TaMoO4 (single layer): vary biaxial strain in its plane until the work function is 7.65 eV (tolerance 0.01 eV). Calculated with LDA+U using VASP. Input structures: relaxed with PBEsol. Runs are available only at -1.5, -0.75, 0, +0.75 and +1.5 %.

First run at -0.75 % gives 7.73 eV.
Above target, direction unknown from one point. Second run at +0.75 % gives 7.67 eV.
Estimate by straight line: +1.25 %. Next run at +1.5 %: 7.64 eV.
This is within the tolerance around the target of 7.65 eV, so the search ends here after three runs.

All runs described above, in the order they were made:

```
strain (%)  work function (eV)
-0.75                     7.73
0.75                      7.67
1.5                       7.64
```